## Dependence of the product of resistivity and mean free path of V (bcc) on the biaxial strain in the (001) plane

This section determines the biaxial strain in the (001) plane that brings the product of resistivity and mean free path of V (bcc) to 3.580 ×10⁻¹⁶ Ω m², to within 0.005 ×10⁻¹⁶ Ω m², using r2SCAN as implemented in the unnamed code. Calculations are available only at the settings -1, -0.5, 0, +0.5 and +1 %.

The first run, at 0 %, gives 3.512 ×10⁻¹⁶ Ω m².

This is too low. A single run does not show which way the setting should move, so a second run is made at -0.5 %. It gives 3.506 ×10⁻¹⁶ Ω m².

Because the last step increased the distance to the target, the direction is reversed, and the run at +0.5 % gives 3.560 ×10⁻¹⁶ Ω m².

The last two results, joined by a straight line, point to about +0.87 %. Since the nearest available setting is +1 %, the next run is made there. It gives 3.580 ×10⁻¹⁶ Ω m².

Since this value is within the tolerance of the target value, no further runs are needed.